The search covers 8 crystals of space group P6_3mc, with a target formation energy of -1.612 eV/atom and a tolerance of 0.090 eV/atom. Calculations are made with PBE+U in VASP 6.6.1, one candidate at a time.

Each candidate is listed below together with its known mean atomic mass.

| candidate | mean atomic mass (u) |
|---|---|
| Mg2Cr3O8 | 25.6 |
| Eu8Al3Co | 113.0 |
| Eu3Ho5Ga3Fe | 128.8 |
| Li2Ni3MoO8 | 29.6 |
| KV3F10 | 27.3 |
| RbFe4SbO7 | 41.7 |
| Rb3K3MnO4 | 44.8 |
| Na3FeAg3O4 | 46.6 |

In choosing among the candidates, use is made of the observation that, for crystals of space group P6_3mc, a higher mean atomic mass mostly goes with a higher formation energy.

First, Na3FeAg3O4 is calculated. Its formation energy is -1.062 eV/atom. The result is too high. Mg2Cr3O8, whose mean atomic mass is lower at 25.6 u, follows and gives -2.377 eV/atom. A straight line through the last two results puts the target at a mean atomic mass of about 37.8 u. RbFe4SbO7 comes nearest among those left (41.7 u) and gives -1.616 eV/atom. The search among the crystals ends here, since this one fulfils the condition.